# Worked example: searching crystals that contain arsenic for a target mean nearest-neighbour distance

We are looking for a mean nearest-neighbour distance of 2.4755 Å, within 0.0300 Å, among 11 crystals that contain arsenic. The mean nearest-neighbour distance is calculated for one crystal at a time, with r2SCAN in VASP.

Each candidate's mean atomic mass is known in advance and listed here.

```
candidate    structure  mean atomic mass (u)
B5SbAs4            R3m                 47.55
In2B3As5          Imm2                 63.67
Ge3As4            P6_3                 73.94
AgAsO3            R-3c                 46.16
Mg3As2           P-3m1                 44.55
Hg2GeSnAs3P         P1                106.03
NbMoAs4           P2/m                 81.42
AlGaAsP            R3m                 50.65
Al2GaBAs4           Cm                 54.27
CsZn4As3        P4/mmm                 77.40
CuAsN2              C2                 41.62
```

This trend holds for crystals that contain arsenic in earlier results: a higher mean atomic mass mostly comes with a larger mean nearest-neighbour distance. It helps us decide which candidate to try.

Our first calculation is for NbMoAs4, and it gives a mean nearest-neighbour distance of 2.5813 Å.

That's above the target. Next is Ge3As4, whose mean atomic mass is lower at 73.94 u, and it gives 2.4755 Å.

That matches the target of 2.4755 Å, so the search ends with this crystal.